The question is which of 9 films with (11-20) faces has an electron affinity of 3.714 eV, to within 0.040 eV. The electron affinity is calculated for one candidate at a time with VASP 6.6.1 at the HSE06 level. The geometries used here are those obtained from an earlier relaxation with PBE.

Earlier calculations give the band gap of each candidate, as listed in the table below.

```
candidate,crystal structure,film,band gap (eV)
Sb2As3(11-20),–,"10 Å, Sb at the surface",0.23
SnPbTe2(11-20),R-3m,4.6 Å,1.39
KYS2(11-20),R-3m,6.1 Å,2.85
Si3GeSn2(11-20),P3m1,"8.4 Å, H-capped",1.82
Al4Sb2AsP(11-20),R3m,10.5 Å,1.16
Si(11-20),R-3,"16.5 Å, H-capped",0.82
AlGaPN(11-20),P3m1,5.2 Å,2.13
Cd2TeSe(11-20),P3m1,9.1 Å,2.23
Al5As2P3(11-20),R3m,5.9 Å,1.01
```

Among films with (11-20) faces, a larger band gap has generally gone together with a smaller electron affinity in earlier results. The search makes use of this.

Starting with Al5As2P3(11-20), one obtains an electron affinity of 4.929 eV. The value lies above the target, and AlGaPN(11-20), whose band gap of 2.13 eV is larger, is tried next. The result is 3.724 eV. As the value lies within the tolerance of the target, this crystal is the one sought, found after two runs.